Among 9 crystals of four elements, we look for one with an effective hole mass of 1.3 mₑ, within 0.1 mₑ. Each candidate is calculated in turn with rSCAN in VASP. Each crystal structure had been relaxed with PBE beforehand. The candidates and their band gaps, as found in earlier calculations, are these:

| candidate | structure | band gap (eV) |
|---|---|---|
| MgCdSeS | P3m1 | 1.75 |
| Y3Al2InN6 | P3m1 | 1.53 |
| Lu2GaInO6 | P-6m2 | 2.60 |
| BaPbSeS | R3m | 2.03 |
| Hf2Pt2SeS7 | Cm | 0.76 |
| ZrTiPb2O6 | P4/mmm | 2.66 |
| LaTi2TaO8 | I-4m2 | 2.91 |
| AlGaSbAs | R3m | 0.63 |
| SrTi2PbO6 | I4mm | 2.37 |

The choice of candidate follows a pattern seen earlier for crystals of four elements. Where the band gap is larger, the effective hole mass is mostly larger as well. First comes BaPbSeS, whose effective hole mass is 0.4 mₑ. The last value is too low. A larger band gap points to ZrTiPb2O6, at 2.66 eV, which gives 0.5 mₑ. Too low. The next candidate should have a larger band gap, so we take LaTi2TaO8 (2.91 eV). Its result is 1.3 mₑ. That settles the search: this crystal is the one wanted.